### On the strain along [001] under uniaxial stress required for a given maximum zone-centre phonon frequency without LO shift of WMo (Cmmm)

This section seeks the strain along [001] under uniaxial stress that brings the maximum zone-centre phonon frequency without LO shift of WMo (Cmmm) to 261.1 cm⁻¹ within 0.4 cm⁻¹, using a series of EAM calculations in LAMMPS. The set of settings at which calculations were possible is limited to 0, +0.5, +1 and +1.5 %.

At +1.5 %, the initial run yields 258.6 cm⁻¹. A value that is too low at an extreme setting leaves only one direction open. Accordingly, +0.5 % was examined next, and it gave 264.1 cm⁻¹. A straight line through the last two results reaches the target at about +1.05 %. The nearest available setting is +1 %, which gives 261.4 cm⁻¹. The target is thus reached within the tolerance, and the search ends here.